This experiment determines, with PET-OMat-S in UPET, the strain along [010] under uniaxial stress at which SiO2 (C222_1) has a volume per atom within 0.01 Å³ of 15.63 Å³. Calculations can be carried out at the following settings only: -1, 0, +1 and +2 %.

At -1 % the first result is 15.53 Å³.

The current result is too low. It is known that stretching a crystal usually gives it more volume, so the search moves to +1 %, where the value is 15.68 Å³.

A straight line through the last two runs reaches the target at about +0.3 %. The nearest available setting is 0 %, which gives 15.63 Å³.

This meets the target of 15.63 Å³ within the tolerance, and the search stops here.